### Searching films with (11-20) faces for the desired surface energy

This section follows a search through 8 films with (11-20) faces for a surface energy of 2.092 J/m², with a tolerance of 0.070 J/m², where each candidate was calculated in turn with r2SCAN in VASP 6.6.1.

For each candidate, the mean nearest-neighbour distance is already known from previous calculations and is shown below.

| candidate | crystal structure | film | mean nearest-neighbour distance (Å) |
|---|---|---|---|
| GdInN2(11-20) | R-3m | 3.5 Å | 2.14 |
| ZnAlAsSe(11-20) | R3m | 8.0 Å | 2.40 |
| Cd5Te4S(11-20) | R3m | 4.5 Å | 2.68 |
| CaCuP(11-20) | P6_3/mmc | 8.0 Å | 2.45 |
| YB2(11-20) | P6/mmm | 11.5 Å | 2.07 |
| BaAlSi(11-20) | P-6m2 | 8.6 Å | 2.80 |
| LiBC(11-20) | P6_3/mmc | 4.1 Å | 1.69 |
| AlTlAsP(11-20) | P3m1 | 12.3 Å | 2.45 |

Among films with (11-20) faces, a larger mean nearest-neighbour distance has mostly gone along with a lower surface energy in earlier results, which served as a guide in this search.

The search begins with CaCuP(11-20), which gives a surface energy of 1.187 J/m². As the result falls short of the target, GdInN2(11-20), with a smaller mean nearest-neighbour distance of 2.14 Å, is calculated next and gives 1.476 J/m². To raise the value, the search moves to a smaller mean nearest-neighbour distance and takes YB2(11-20) (2.07 Å), which gives 2.085 J/m². This is the crystal that was sought, and the search ends here.